At which pressure does the minimum direct gap of AgBr (rock salt) come to 2.443 eV, to within 0.020 eV? Calculations with LDA in Elk are used to find out. Structures were taken from a prior relaxation with r2SCAN. Only the settings 0, 1.5, 3 and 6 GPa can be run.

At 0 GPa, the calculated value is 2.236 eV. Because the first run was made at an end setting and gave a value below the target, the search can continue on one side only. The next run uses 1.5 GPa and gives 2.338 eV. A straight line through the last two runs reaches the target at about 3.0 GPa. The nearest available setting is 3 GPa, which gives 2.434 eV. The result is within the tolerance, so no further runs are needed. Total: three runs.